Search over strain along [0001] under uniaxial stress for a target density in TaSiC2 (P3m1)

The task is to find the strain along [0001] under uniaxial stress at which the density of TaSiC2 (P3m1) reaches 7.712 g/cm³, within 0.005 g/cm³, using PBE calculations in VASP. Runs are possible at 0, +0.75, +1.5 and +2.25 % only, so the answer has to be one of these settings.

The first run, at +2.25 %, gives 7.676 g/cm³. So far the result is too low, and because stretching a crystal usually lowers its density, the search moves to +0.75 %. There the calculation gives 7.744 g/cm³.

Drawing a straight line through the last two results puts the target at about +1.46 %. Of the available settings, +1.5 % is nearest, and it gives 7.710 g/cm³. Here the target of 7.712 g/cm³ is met within the tolerance, after three runs in total.